# Searching crystals of space group Pmm2 for a given minimum optical phonon frequency

The task is to find, among 10 crystals of space group Pmm2, a crystal with a minimum optical phonon frequency of 29 cm⁻¹ within 2 cm⁻¹. We use SevenNet-l3i5 in SevenNet and treat the candidates one by one.

The following table gives, for every candidate, the bulk modulus known from earlier calculations.

| candidate | bulk modulus (GPa) |
|---|---|
| MnCoNi3Pd3 | 158 |
| HfTi2WSi4 | 139 |
| Co3RhRu4 | 255 |
| AlGaIn2Sb4 | 36 |
| BaSn2PbO6 | 125 |
| Zr2HfMoN4 | 266 |
| Al3GaSb2As2 | 56 |
| Au3Pd3Sn2 | 114 |
| TaNb3Sb2As2 | 154 |
| Al3InSb2As2 | 53 |

Among crystals of space group Pmm2, a higher bulk modulus mostly goes with a higher minimum optical phonon frequency, as earlier results show. The search uses this relation to choose its candidates. We take Co3RhRu4 first and obtain a minimum optical phonon frequency of 67 cm⁻¹. Since the result exceeds the target, the next candidate has a lower bulk modulus. We take Au3Pd3Sn2 (114 GPa) and find 28 cm⁻¹. This is the crystal the search looks for, and the search ends after two runs.